Worked problem: a target shear modulus among crystals that contain magnesium

Question: which of the 10 crystals that contain magnesium reaches a shear modulus of 22 GPa, within 1 GPa? It is answered by calculating one candidate at a time with MACE-MPA-0 in MACE 0.3.16. From earlier calculations, the candidates have the mean nearest-neighbour distances shown in the table.

<table>
<tr><th>candidate</th><th>mean nearest-neighbour distance (Å)</th></tr>
<tr><td>Mg3Pb2As2O2 (I4/mmm)</td><td>2.4924</td></tr>
<tr><td>Mg6Te2SeS3 (Pmm2)</td><td>2.5715</td></tr>
<tr><td>MgZn2Se3 (P3m1)</td><td>2.5157</td></tr>
<tr><td>Mg2ZnAg3 (R-3m)</td><td>2.7971</td></tr>
<tr><td>Mg3Te2Se (P-3m1)</td><td>2.8905</td></tr>
<tr><td>Mg2ZnCdSe4 (I-42m)</td><td>2.5507</td></tr>
<tr><td>Mg2HfSnO6 (R3)</td><td>2.0564</td></tr>
<tr><td>MgMnRh4O8 (F-43m)</td><td>2.0589</td></tr>
<tr><td>Mg2ZnHgTe2S2 (Fmm2)</td><td>2.5356</td></tr>
<tr><td>Mg2SnPBr3 (P4/mmm)</td><td>2.8251</td></tr>
</table>

To choose the next candidate, use the trend seen earlier for crystals that contain magnesium: those with a larger mean nearest-neighbour distance mostly have a lower shear modulus.

1. First comes Mg3Pb2As2O2. Its shear modulus is 31 GPa.
2. The result lies above the target, so Mg6Te2SeS3, whose mean nearest-neighbour distance is larger at 2.5715 Å, is tried. It gives 17 GPa.
3. By a linear estimate from the last two results, the target lies at a mean nearest-neighbour distance near 2.5433 Å. Closest among the rest is Mg2ZnCdSe4, at 2.5507 Å, which gives 18 GPa.
4. The result lies below the target, so MgZn2Se3, whose mean nearest-neighbour distance is smaller at 2.5157 Å, is tried. It gives 22 GPa.

The search therefore ends here, after four runs, with the crystal that reaches 22 GPa.